Which of 10 crystals of space group P-6m2 that contain nitrogen has an elastic constant C11 of 647 GPa, within 6 GPa? We calculate the elastic constant C11 one candidate at a time with r2SCAN in the unnamed code.

Earlier work has given us the volume per atom for all candidates, shown in the following table.

| candidate | volume per atom (Å³) |
|---|---|
| NbMo2CN2 | 10.398 |
| Zr3HfN4 | 11.945 |
| HfNbV2N4 | 9.836 |
| Hf3MoN4 | 11.194 |
| W2MoN3 | 10.182 |
| ZrTaN2 | 11.235 |
| Zr3MoN4 | 11.490 |
| ZrTaNb2N4 | 10.936 |
| NbMo3N4 | 10.200 |
| TaNbN2 | 10.624 |

Earlier results for crystals of space group P-6m2 that contain nitrogen show that those with a larger volume per atom mostly have a lower elastic constant C11. We use this to guide the choice. First up is W2MoN3. Its elastic constant C11 is 665 GPa. We need to come down, so we try a larger volume per atom: NbMo2CN2 at 10.398 Å³, which gives 662 GPa. Linear estimate from the last two results: a volume per atom of about 11.478 Å³. The nearest remaining candidate is Zr3MoN4, with 11.490 Å³, and it gives 468 GPa. A linear estimate from the last two results points to a volume per atom near 10.482 Å³. Among those left, TaNbN2 is closest with 10.624 Å³, and its result is 643 GPa. That meets the target of 647 GPa, and this crystal is the one we were after.